Question: which pressure gives Mn2Ni2N (Cmmm) a density of 7.8 g/cm³, to within 0.1 g/cm³? Runs with MACE at the MACE-MPA-0 level settle it. We can run at 0, 3, 6 and 12 GPa and at no other setting.

The run at 0 GPa comes first and gives 7.3 g/cm³. With the value too low and given that pressure raises the density, the search continues at 3 GPa: 7.4 g/cm³. A linear estimate from the last two runs puts the target at about 15.0 GPa, so we run the closest setting, 12 GPa, and get 7.8 g/cm³. The result is within tolerance, which ends the search after three runs.